For MoTeSe (P6_3mc), the biaxial strain in the (0001) plane is sought at which the band gap amounts to 0.516 eV, with a tolerance of 0.004 eV. Calculations with PBE+D3(BJ) in GPAW serve to find it. The settings open to calculation are restricted to -1.6, -0.8, 0, +0.8 and +1.6 %.

A value of 0.547 eV results from the first run, at 0 %. This exceeds the target, but one run alone does not reveal how the value responds to the setting. A second run at -1.6 % gives 0.605 eV. A straight line through the last two runs reaches the target at about +0.86 %. The nearest available setting is +0.8 %, which gives 0.524 eV. The direction of the last step was correct, but its size was too small. At +1.6 %, further along, 0.505 eV is obtained. The search ends without a setting that satisfies the tolerance. The target of 0.516 eV is enclosed by the results for +0.8 % and +1.6 %, two neighbouring settings, and the smaller deviation is found at +0.8 %, where the value is 0.524 eV. Linear interpolation places the target at about +1.14 %.